At which pressure does the lattice parameter a of Ni8SiGe3 (P-6m2) reach 3.940 Å, within 0.003 Å? We answer this with calculations using PET-OMat-S in UPET. Only a fixed set of settings is available. These are 0, 4, 8 and 12 GPa.

We start at 0 GPa. The result is 3.982 Å.

The last result was too high. The next step follows from the fact that pressure usually shortens the lattice parameters. We therefore try 4 GPa. The run gives 3.959 Å.

A straight line through the last two runs reaches the target at about 7.3 GPa. The nearest available setting is 8 GPa. It gives 3.938 Å.

This result matches 3.940 Å within the tolerance. So the search is complete.